Biaxial strain in the (001) plane as a route to a target volume per atom in SrNb2C2 (P2/m)

To find the biaxial strain in the (001) plane that brings the volume per atom of SrNb2C2 (P2/m) to 16.838 Å³ within 0.030 Å³, runs with PBEsol in VASP are made at several settings. Runs could be performed at -3, -2, -1 and 0 % and at no other settings.

A first calculation at 0 % gives 17.029 Å³. The value so far was too high. Since stretching a crystal usually gives it more volume, the next run moved to -2 %, which gave 16.622 Å³. The last two runs, joined by a straight line, point to about -0.9 %. The closest available setting, -1 %, gives 16.822 Å³. Since this is within the tolerance of the target value, the search was complete after three runs.